For MoN (NiAs type), which biaxial strain in the (11-20) plane gives a mean nearest-neighbour distance of 2.1580 Å? Within 0.0020 Å is close enough. Calculations with CHGNet 0.3.0 in the chgnet package will tell. Calculations can be run at -2.25, -1.5, -0.75 and 0 %, and at no other setting.

We start at 0 %. The result is 2.1878 Å. So far the value is too high. Since stretching a crystal usually moves its atoms apart, the search moves to −0.75 %. The result is 2.1729 Å.

Fit a straight line to the last two points. It meets the target at about −1.50 %. So the next run is at −1.5 %, the nearest setting, and gives 2.1585 Å. This meets the target of 2.1580 Å. We stop here.

All of these runs are collected in the following table. They appear in the order they were carried out.

```
strain (%)	mean nearest-neighbour distance (Å)
0	2.1878
-0.75	2.1729
-1.5	2.1585
```